Calculations with PBEsol in the unnamed code are made, one candidate after another, to find which of 10 crystals of four elements reaches a formation energy of −3.28 eV/atom within 0.10 eV/atom.

For each of the candidates, the volume per atom is already known from previous calculations and is shown below.

| candidate | structure | volume per atom (Å³) |
|---|---|---|
| SrCaZr2O6 | Fm-3m | 13.9 |
| MgCdPb2Sb4 | I-4 | 35.9 |
| Ca2Eu2As2O | Cmm2 | 23.3 |
| PtIr4RuSi6 | I-42m | 15.5 |
| Ti6AlInC2 | P4/mmm | 14.5 |
| CaInAsSe | R3m | 31.3 |
| Mg2ZnCdS4 | P3m1 | 22.2 |
| Si4Ge6SnPb | Cm | 23.7 |
| HfTi2NbO8 | Cmm2 | 11.2 |
| MgGePN | P3m1 | 16.7 |

For crystals of four elements, previous results indicate that the formation energy is mostly higher where the volume per atom is larger. The choice of the next candidate is based on this trend.

The first calculation concerns MgCdPb2Sb4, and the result is 0.07 eV/atom. As the result exceeds the target, the next candidate should have a smaller volume per atom. SrCaZr2O6, with 13.9 Å³, gives −3.25 eV/atom. This crystal is the one sought, and the search concludes after two runs.